We search for the biaxial strain in the (010) plane that brings the band gap of H4C9N2O (C2/m) to 1.352 eV within 0.009 eV, using rVV10 in the unnamed plane-wave code. Runs are available at -2, -1, 0, +1 and +2 % and at no other setting.

The first run, at 0 %, gives 1.407 eV. The value lies above the target. With only one run, the direction is unclear, so a second run at -2 % follows and gives 1.305 eV. The linear estimate from the last two runs points to about -1.1 %, so we run at -1 %, the closest available setting. It yields 1.358 eV. That meets the target of 1.352 eV within the tolerance, and the search stops after three runs.